The question is at which biaxial strain in the (10-10) plane the minimum direct gap of Ga2CS (P3m1) reaches 1.802 eV, within 0.020 eV. Calculations with HSE06@PBE in GPAW answer it. Before these calculations, all structures were relaxed with PBEsol. Calculations can be performed at 0, +1.2, +2.4 and +3.6 % and at no other setting.

Run 1: 0 %. Result: 2.084 eV.

Run 1 used the outermost setting. The value was above the target. Settings past this end do not exist. The search therefore continues inward with +2.4 %. This run gives 1.797 eV. This value is within the tolerance around the target of 1.802 eV. The search is complete after two runs.